## Finding the biaxial strain in the (0001) plane that gives AlN (wurtzite) a chosen minimum optical phonon frequency

The question here is which biaxial strain in the (0001) plane sets the minimum optical phonon frequency of AlN (wurtzite) to 230 cm⁻¹, within 1 cm⁻¹, and we answer it with PBE calculations in Quantum ESPRESSO. Only the settings -1.5, -0.75, 0, +0.75 and +1.5 % are open to calculation.

The first run, at 0 %, gives 236 cm⁻¹. Since the result is too high and one run does not fix the direction, a second run follows at +0.75 %. It gives 238 cm⁻¹. A linear estimate from the last two runs places the target near -2.25 %. We run at -1.5 %, the closest setting available, and obtain 230 cm⁻¹. This is close enough to the target of 230 cm⁻¹, which ends the search after three runs.